The question is at which biaxial strain in the (0001) plane the density of AlGaCu2O4 (P-3m1) reaches 5.83 g/cm³, within 0.02 g/cm³. I answered it with PBEsol calculations in VASP. Only -1.2, 0, +1.2 and +2.4 % are available as settings for the runs.

The first run is at 0 % and gives 5.73 g/cm³. So far the value is too low. The next setting follows from the fact that stretching a crystal usually lowers its density, which points to −1.2 %. Its result is 5.84 g/cm³. The value is acceptably close to 5.83 g/cm³, so no further runs are needed. Interpolated, the exact target of 5.83 g/cm³ corresponds to about −1.09 %.